### Reaching a wanted minimum direct gap in Al2AsP (Pmn2_1): a scan of the thickness of a film with (110) faces

Using PBE in SIESTA, we search for the thickness of a film with (110) faces that gives Al2AsP (Pmn2_1) a minimum direct gap of 2.66 eV, within 0.04 eV. Before these calculations, the structures were relaxed with a different method, r2SCAN. At settings other than 3.4, 6.8, 10.2 and 13.6 Å, no runs could be done.

At 13.6 Å, the first calculation gives 1.78 eV.
With the first run at the limit of the range and its value too low, only the settings on the far side were left to try. 6.8 Å came next and gave 1.90 eV.
The last step went the right way but not far enough, so the next run is at 3.4 Å, further on. It gives 2.67 eV.
This meets the target within the tolerance, which ended the search.